On the biaxial strain in the (0001) plane at which SiGeO4 (P321) attains a prescribed strain normal to the plane

For SiGeO4 (P321), the aim is a strain normal to the plane of -0.41 %, within 0.05 %, and the quantity to be varied is the biaxial strain in the (0001) plane. The calculations were carried out at the r2SCAN level in VASP 6.6.1. Calculations are, however, available only at -2, -1, +1 and +2 %, so the answer must be drawn from these settings alone.

A first calculation at +1 % produces -0.27 %.

Because a crystal that is stretched in a plane usually gets thinner across it, a value that is too high indicates which side of the range to explore. The next run, at +2 %, yields -0.52 %.

No setting meets the requirement. The target of -0.41 % lies between the results for +1 % and +2 %, which are neighbouring settings, but neither result is within the tolerance. The closer of the two is +2 %, with -0.52 %. Linear interpolation between them reaches the target at about +1.6 %.